# Screening crystals that contain indium for a target mean nearest-neighbour distance

This search looks for a mean nearest-neighbour distance of 2.113 Å, within 0.020 Å, among 12 crystals that contain indium. Each candidate is calculated in turn, using r2SCAN+D3(BJ)-ATM in the unnamed plane-wave code. For all candidates, the mean atomic mass is known in advance:

| candidate | mean atomic mass (u) |
|---|---|
| In2O3 (Pbca) | 55.53 |
| In3AsP2 (Imm2) | 80.22 |
| In4CdSb4S (R3m) | 109.08 |
| InSe (P-6m2) | 96.90 |
| In2SbP (P-4m2) | 95.59 |
| GaInO3 (R32) | 46.51 |
| In2SeS (P3m1) | 85.17 |
| In2AgAsSe2 (I-4m2) | 95.06 |
| AlGa2InSb4 (Amm2) | 96.04 |
| Al2Ga2InP5 (Imm2) | 46.31 |
| In4AsP3 (P3m1) | 78.39 |
| In2AsP (Pmn2_1) | 83.88 |

In earlier results for crystals that contain indium, the mean atomic mass and the mean nearest-neighbour distance mostly rise together. A higher mean atomic mass points to a larger mean nearest-neighbour distance. This guides the search. First we calculate In4CdSb4S. The mean nearest-neighbour distance is 2.731 Å. The result is above the target. Next is In2O3, whose mean atomic mass is lower, at 55.53 u. It gives 2.123 Å. This crystal is the match. The search took two runs.